## Germanium-doped crystals: picking a crystal with the desired substitution energy

The target is a substitution energy of 0.48 eV, with a tolerance of 0.10 eV, among 10 germanium-doped crystals. Each candidate is calculated separately with PBEsol in VASP 6.6.1. Here is the distance to the site's neighbours of each candidate, taken from earlier calculations:

| candidate | crystal structure | defect | mean distance to neighbours (Å) |
|---|---|---|---|
| Zr2CuSb3 | P-4m2 | Ge-doped, cell of 24 atoms | 2.7755 |
| GaTe | rock salt | Ge-doped, cell of 54 atoms | 2.9224 |
| MgNi2Sb | Heusler | Ge-doped, cell of 32 atoms | 2.5108 |
| TiNiSi4 | R-3m | Ge-doped, cell of 24 atoms | 2.5183 |
| Si2N2O | Cmc2_1 | Ge-doped, cell of 30 atoms | 1.8035 |
| AlGa2As3 | P3m1 | Ge-doped, cell of 24 atoms | 2.4402 |
| Al6AsP5 | Cm | Ge-doped, cell of 36 atoms | 2.4411 |
| ScAlGa2N4 | P-42m | Ge-doped, cell of 32 atoms | 1.8976 |
| TaMoCN | R3m | Ge-doped, cell of 28 atoms | 2.5048 |
| NbAl3 | I4/mmm | Ge-doped, cell of 36 atoms | 2.8234 |

For germanium-doped crystals, earlier results link a larger distance to the site's neighbours to a lower substitution energy in most cases. This is used to pick the next candidate.

Starting with Ge-doped TaMoCN, the calculated substitution energy is 2.77 eV. Too high. The next candidate is Ge-doped GaTe, whose distance to the site's neighbours is larger at 2.9224 Å, and it gives 0.34 eV. A straight line through the last two results puts the target at a distance to the site's neighbours of about 2.8983 Å. Of the remaining candidates, Ge-doped NbAl3 comes closest with 2.8234 Å, and it gives 0.44 eV. That matches the target within the tolerance, so the search stops with this crystal.